This experiment determines, with PBEsol in VASP 6.6.1, the biaxial strain in the (111) plane at which Li2Zn3Te4 (P-43m) has an in-plane stress within 0.10 GPa of 0.87 GPa. Only the settings -1.6, -0.8, +0.8 and +1.6 % are available for the calculations.

First setting: -1.6 %. Result: -1.22 GPa. The current result is too low. It is known that more stretching needs more tensile stress, so the search moves to +0.8 %, where the value is 0.57 GPa.

The step went in the right direction but not far enough, so the next run is at +1.6 %, further on. It gives 1.10 GPa. The search ends without a match. Settings +0.8 % and +1.6 % are adjacent, and their results bracket the target of 0.87 GPa, yet both fall outside the tolerance. The closest is +1.6 %, giving 1.10 GPa. Linear interpolation between them places the target at about +1.25 %.

The runs described above are listed below in the order in which they were carried out.

| strain (%) | in-plane stress (GPa) |
|---|---|
| -1.6 | -1.22 |
| 0.8 | 0.57 |
| 1.6 | 1.10 |